The aim of this numerical experiment is to find the biaxial strain in the (001) plane at which the density of Zr2HfTiN4 (Imm2) reaches 8.350 g/cm³, within 0.010 g/cm³, using PBE calculations in VASP 6.6.1. The setup permits computations at -0.75, 0, +0.75 and +1.5 %, and no further settings are included in the series.

At 0 %, the starting point of the search, the result is 8.439 g/cm³. As the current result is too high and stretching a crystal usually lowers its density, the search continues on the side this indicates, with +1.5 %. That run gives 8.257 g/cm³. The linear estimate from the last two runs places the target at roughly +0.73 %, so the next run is made at +0.75 %, the nearest setting available. It gives 8.347 g/cm³. Since this falls inside the tolerance, the search ends, after three runs in total.